At which pressure does the lattice parameter a of Hf2Ti3O10 (R-3m) come to 3.4540 Å, within 0.0030 Å? This was answered with PBE calculations in Quantum ESPRESSO. Runs were possible only at 0, 5, 10 and 15 GPa.

A first calculation at 0 GPa returned 3.5181 Å.

The value so far was too high. Since pressure usually shortens the lattice parameters, the next run used 5 GPa, which gave 3.4953 Å.

A straight line through the last two runs reached the target at about 14.1 GPa. The nearest available setting, 15 GPa, gave 3.4555 Å.

The result fell inside the tolerance, so no further runs were made. The search took three runs.

The table below records every run from this study in the order it was carried out.

```
pressure (GPa)   a (Å)
0               3.5181
5               3.4953
15              3.4555
```